**Finding the right biaxial strain in its plane for a chosen maximum zone-centre phonon frequency without LO shift in AlN (single layer)**

We look for the biaxial strain in its plane that gives AlN (single layer) a maximum zone-centre phonon frequency without LO shift of 872 cm⁻¹, within 6 cm⁻¹. Each run is a PBE calculation in GPAW. Runs were possible at a fixed set of settings only. These were -1.6, -0.8, 0, +0.8 and +1.6 %.

The search begins at -0.8 %, with a result of 889 cm⁻¹.

The result is above the target. We need a second point to learn the direction. At +0.8 %, we get 826 cm⁻¹.

A linear estimate puts the target at roughly -0.37 %. We try 0 %, the nearest setting, and get 857 cm⁻¹.

So the search stops here. The results for -0.8 % and 0 %, which are neighbours, enclose 872 cm⁻¹. Still, neither is within the tolerance. The closer result belongs to 0 %: 857 cm⁻¹. A straight line between the two would meet the target at about -0.38 %.

Here are all the runs from this search, in the order they were carried out.

```
strain (%)  max. phonon at Γ, no LO shift (cm⁻¹)
-0.8                                         889
0.8                                          826
0                                            857
```